For SiGe (zinc blende), we look for the biaxial strain in the (001) plane that brings the density to 3.61 g/cm³, allowing a tolerance of 0.01 g/cm³. Each run is a calculation with GFN1-xTB in tblite. We should keep in mind that runs can only be made at the following settings: -0.75, 0, +0.75 and +1.5 %.

The first calculation is done at -0.75 %. It gives 3.64 g/cm³. The value so far is too high. Since stretching a crystal usually lowers its density, the next setting should lie on the side this indicates, and so we take +0.75 %, which gives 3.59 g/cm³. A straight line through the last two runs reaches the target at about +0.15 %. The nearest available setting is 0 %, and it gives 3.61 g/cm³. That meets the tolerance, and we can stop after three runs.